**A target minimum direct gap among films that contain phosphorus**

Among 12 films that contain phosphorus, I searched for one whose minimum direct gap is 1.219 eV to within 0.050 eV. Each candidate was calculated separately with PBE in CP2K. Earlier calculations provide the mean nearest-neighbour distance for all candidates. I list them here.

| candidate | crystal structure | film | mean nearest-neighbour distance (Å) |
|---|---|---|---|
| GaInAsP(11-20) | P3m1 | 4.1 Å | 2.410 |
| Ga3As2P(010) | Imm2 | 11.8 Å | 2.421 |
| Cd4BiPCl2(11-20) | – | 9 Å, Bi at the surface | 2.593 |
| In2AsP(110) | – | 8 Å, As at the surface | 2.566 |
| Al2AsP(11-20) | R3m | 5.9 Å | 2.386 |
| AlGaSbP(11-20) | P3m1 | 8.2 Å | 2.441 |
| Li4PCl(11-20) | R-3m | 6.3 Å | 2.401 |
| Al6AsP4N(100) | – | 8 Å, N at the surface | 2.204 |
| AlP(110) | zinc blende | 3.9 Å | 2.300 |
| GaIn2As2P(11-20) | P3m1 | 6.3 Å | 2.524 |
| YPbPS(110) | P4/mmm | 5.8 Å | 2.753 |
| Ga2AsP(11-20) | R3m | 5.9 Å | 2.403 |

For films that contain phosphorus, earlier results show that a larger mean nearest-neighbour distance mostly goes with a smaller minimum direct gap, and I choose the next candidate on that basis. Starting candidate: YPbPS(110), result 0.644 eV. The result is below the target. Next came Cd4BiPCl2(11-20), with a smaller mean nearest-neighbour distance of 2.593 Å, which gave 0.546 eV. Contrary to the rule of thumb, Cd4BiPCl2(11-20) lies further from the target. The mean nearest-neighbour distance is evidently not all that counts, and I went on with further candidates. Since the value falls short of the target, I took AlGaSbP(11-20), whose mean nearest-neighbour distance is smaller at 2.441 Å. The result was 1.174 eV. This is the crystal the search was meant to find, and no further candidates need checking.